Which of 13 crystals that contain zinc has a band gap of 3.5 eV, give or take 0.2 eV? To answer this, we calculate the band gap of one candidate after another, using LAK in VASP 6.6.1. The crystal structures used here had been relaxed beforehand with PBEsol.

The mean atomic mass of every candidate is known in advance and is given in the following table.

```
candidate,structure,mean atomic mass (u)
Sr2Zn4InTl,R-3m,94
Zn3PbTe2Se2,Cm,102
ZnCo3NiCu3,P-6m2,61
MgZn2Se2S,I-4m2,58
ZnAl2Ga2CdO8,Imm2,36
Mg5Zn5AgAu,Pm,63
Mg4ZnCdO6,Cm,31
ZnAl2O4,spinel,26
Zn2SeS,R3m,60
Mg3ZnF8,C2/m,24
ZnPbBi2,P4/mmm,173
Zn2Hg4Te3Se3,Pm,129
MgZnSe2,P3m1,62
```

Among crystals that contain zinc, earlier results show that the band gap is mostly smaller when the mean atomic mass is higher, which gives us a sensible order in which to test the candidates. We begin the search with Sr2Zn4InTl, obtaining a band gap of 0.0 eV. Since we are below the target, the next candidate should have a lower mean atomic mass. We choose Mg3ZnF8, whose mean atomic mass is 24 u, and get 6.5 eV. From the last two results, a linear estimate gives a mean atomic mass of roughly 56 u. Among the candidates left, MgZn2Se2S is nearest with 58 u. The result is 3.0 eV. Too low. A crystal with a lower mean atomic mass should bring us closer, so we try ZnAl2Ga2CdO8 with 36 u, which gives 3.4 eV. The search among the crystals is complete, since this one meets the target of 3.5 eV.